The task: find, among 12 crystals that contain tin, a crystal whose formation energy comes within 0.10 eV/atom of -2.68 eV/atom. VASP 6.6.1 computes one candidate after the other with r2SCAN.

From earlier calculations, the mean nearest-neighbour distance of each candidate is known. The values are as follows.

```
candidate            mean nearest-neighbour distance (Å)
Ti3Co3Si2Sn (P-62m)                               2.3903
ZrSnO3 (P4mm)                                     2.0972
Ba2SrSn3O9 (P4/mmm)                               2.2194
Cr6GeSn (P-6m2)                                   2.4474
CdSnO3 (R3m)                                      2.1433
Si8SnC (R3m)                                      2.2485
LiTiSnBiO6 (R3)                                   2.0177
HfGe2Sn (R3m)                                     2.6429
CdSnAs2 (Aem2)                                    2.6067
GeSn3Se4 (P4/mmm)                                 2.9037
Sn2Se3S (R-3m)                                    2.6675
Li8SiSnO8 (Amm2)                                  1.8405
```

The search draws on a trend in earlier results for crystals that contain tin. Those with a larger mean nearest-neighbour distance mostly show a higher formation energy. For Sn2Se3S, the first candidate, the calculation returns -0.43 eV/atom. To bring the value down, we try ZrSnO3, with a mean nearest-neighbour distance of 2.0972 Å, which is smaller. It returns -2.64 eV/atom. That matches the target of -2.68 eV/atom, and the search ends after two runs.